Goal: find the biaxial strain in the (001) plane at which W2Mo2Se5S3 (Pm) has an in-plane stress of 5.1 GPa within 0.6 GPa, using PBE+D3(BJ) calculations in VASP 6.6.1. Sampling is restricted to -2.4, -1.2, +1.2 and +2.4 %, with nothing in between.

First run: -2.4 %, giving -6.5 GPa. Next is -1.2 %, chosen because more stretching needs more tensile stress and the value so far is too low. It gives -3.1 GPa. Drawing a straight line through the last two points puts the target near +1.7 %, so +1.2 % comes next and gives 2.9 GPa. From the last two results, a straight line suggests roughly +2.1 %. The nearest choice is +2.4 %, which gives 5.5 GPa. The target of 5.1 GPa is met within the tolerance, and the search is complete after four runs.